Target surface energy of CoPd (WC type): scan over thickness of a film with (11-20) faces

We searched for the thickness of a film with (11-20) faces that brought the surface energy of CoPd (WC type) to 1.645 J/m², within 0.007 J/m², using MACE-MPA-0 calculations in MACE. The available settings were 4, 5.3, 6.6 and 7.9 Å, and no runs were made at other values.

A first run was made at 6.6 Å. It gave 1.616 J/m².
This came out too low, but one run alone did not show the direction, so a second run followed at 5.3 Å, giving 1.645 J/m².
This was within the tolerance, and the search ended there.